The question is which strain along [001] under uniaxial stress brings the minimum direct gap of SiO2 (P4_2/mnm) to 4.961 eV within 0.030 eV. It is answered by runs with PBE in VASP 6.6.1. Results can be obtained at -1, 0, +1 and +2 % only.

The first run, at 0 %, gives 5.013 eV.

This is above the target. To learn which way to go, a second run is made at -1 %. It gives 5.143 eV.

The direction was wrong, so the next run is at +2 %, on the other side. It gives 4.754 eV.

The runs at 0 % and +2 % bracket the target. The next run is at +1 %, which lies between the two. It gives 4.883 eV.

No setting meets the target. The target 4.961 eV falls between the results for 0 % and +1 %, which are neighbours. Both miss the tolerance. The nearer one is 0 %, at 5.013 eV. Linear interpolation gives about +0.4 %.